Tuning the uniaxial stress of HfS2 (CdI2 type) by strain along [1-100] under uniaxial stress

We want the strain along [1-100] under uniaxial stress that brings the uniaxial stress of HfS2 (CdI2 type) to -2.739 GPa, give or take 0.300 GPa. Calculations with MACE-MPA-0+D3(BJ), run in MACE 0.3.16, are used to find it. For reference, the available settings are -2, -1, +1 and +2 %, and no others.

A first calculation at +1 % comes out at 1.412 GPa. Because more stretching needs more tensile stress, and the current value is too high, -2 % is the setting to try next. It gives -2.914 GPa. This meets the target of -2.739 GPa to within the tolerance, and the search ends.